The task is to pick, from 10 cadmium-doped crystals that contain oxygen, one with a change in volume per atom of 1.5 %, allowing 0.2 % either way. The change in volume per atom of each candidate is calculated with PET-OMat-S in UPET, one at a time. For each candidate, the distance to the site's neighbours is known from previous calculations. These values are collected here.

\begin{tabular}{lrrr}
\hline
candidate & crystal structure & defect & mean distance to neighbours (Å) \\
\hline
Ca2SnO4 & Pbam & Cd-doped, cell of 28 atoms & 2.26 \\
Na2TaNbO6 & R3 & Cd-doped, cell of 30 atoms & 2.45 \\
Mg2Zn3O5 & R3m & Cd-doped, cell of 30 atoms & 2.20 \\
NaCrO2 & C2/m & Cd-doped, cell of 32 atoms & 2.36 \\
ScInSi2O7 & C2 & Cd-doped, cell of 44 atoms & 2.35 \\
Al2SiO5 & Pnma & Cd-doped, cell of 32 atoms & 2.21 \\
Ba2TaAlO6 & Fm-3m & Cd-doped, cell of 40 atoms & 2.18 \\
LaAlO3 & R-3c & Cd-doped, cell of 40 atoms & 2.19 \\
CaAgPO4 & Cmcm & Cd-doped, cell of 28 atoms & 2.41 \\
Sc3GaO6 & R-3 & Cd-doped, cell of 40 atoms & 2.28 \\
\hline
\end{tabular}

A useful guide here comes from earlier results for cadmium-doped crystals that contain oxygen. In these, a larger distance to the site's neighbours is mostly found together with a smaller change in volume per atom, and we chose candidates accordingly.

The calculation for Cd-doped Sc3GaO6, the first candidate, gives 2.7 %. The result is above the target. Following the rule of thumb, we turn to a larger distance to the site's neighbours and try Cd-doped NaCrO2 (2.36 Å), which gives 0.8 %. A straight line through the last two results puts the target at a distance to the site's neighbours of about 2.33 Å. Of the candidates left, Cd-doped ScInSi2O7 comes nearest, with 2.35 Å, and it gives 1.0 %. At this point the search comes to an end. The rule and the results so far call for a distance to the site's neighbours between 2.28 Å and 2.35 Å, but every candidate still untried lies outside that range. The closest value obtained was 1.0 %, for Cd-doped ScInSi2O7.